For HfTi3O8 (C2/m), we look for the strain along [010] under uniaxial stress that gives a minimum direct gap of 1.892 eV, to within 0.008 eV. Each run is a PBE calculation in SIESTA 5.4.2. The crystal structures used here had been relaxed beforehand with PBEsol. Only the settings -3, -1.5, 0, +1.5 and +3 % are open to calculation, and no values in between can be tried.

We begin at 0 % and obtain 1.933 eV.
The value is too high, but from one run we cannot tell the direction. So we try -1.5 %, which gives 1.984 eV.
A linear estimate from the last two runs puts the target near +1.2 %. The nearest setting we can use is +1.5 %, and it gives 1.895 eV.
This meets the tolerance, and no further runs are needed.